# Matching a target effective electron mass within a set of crystals of three elements

Which of 8 crystals of three elements has an effective electron mass of 0.53 mₑ, within 0.01 mₑ? We calculate the effective electron mass with PBE+D3 in VASP 6.6.1, one candidate at a time. The crystal structures had been relaxed with PBEsol before these calculations. Earlier calculations give the band gap of each candidate, listed in the table below.

```
candidate	band gap (eV)
K2Na3Cl5 (I4/mmm)	5.0
Sr3NCl3 (Pm-3m)	1.1
Si3PbC4 (P-43m)	2.1
Ge3SnO8 (Cmmm)	1.2
Si3SnO8 (C2)	3.6
CsPbI3 (I4/mcm)	1.4
Si2GeO6 (C2)	4.7
Sr3AsCl3 (Pm-3m)	1.5
```

For crystals of three elements, a larger band gap mostly goes with a larger effective electron mass, according to earlier results. This helps us decide which candidate to try.

Starting with Sr3NCl3, we get an effective electron mass of 0.43 mₑ. That is too low, so the next candidate should have a larger band gap: Si3PbC4, with 2.1 eV. It gives 0.53 mₑ. That meets the target of 0.53 mₑ within the tolerance, so this is the crystal we wanted.